There are 9 crystals that contain nickel to choose from. We want one with a formation energy of −0.196 eV/atom, give or take 0.020 eV/atom. We calculate one candidate at a time with PBEsol in VASP.

The table below lists the mean nearest-neighbour distance of each candidate. These values come from earlier calculations.

| candidate | structure | mean nearest-neighbour distance (Å) |
|---|---|---|
| Fe3CoNi3 | Cm | 2.4442 |
| Mg2Ni3P | R-3m | 2.4064 |
| VCo2NiSi2 | P2_1/m | 2.2881 |
| Ni3Pt3Sn2 | P-4m2 | 2.6925 |
| Ti3Al4Ni2 | C222 | 2.5377 |
| Ni2PtRu3 | Cmmm | 2.5728 |
| KNiAgP2 | I-4m2 | 2.5180 |
| HfNiSiGe | Pm | 2.4482 |
| ZrHfNi4Si4 | Cmmm | 2.3686 |

Among crystals that contain nickel, a larger mean nearest-neighbour distance mostly goes with a higher formation energy. This is known from earlier results. It guided my choice. First we calculate ZrHfNi4Si4. It gives −0.869 eV/atom. The result is below the target. The next candidate should have a larger mean nearest-neighbour distance. We choose Ni2PtRu3, at 2.5728 Å. It gives 0.148 eV/atom. The last two results give a linear estimate of about 2.5037 Å for the mean nearest-neighbour distance. Among those left, KNiAgP2 is nearest, at 2.5180 Å. It gives −0.177 eV/atom. This is within the tolerance. So this crystal is the one, found after three runs.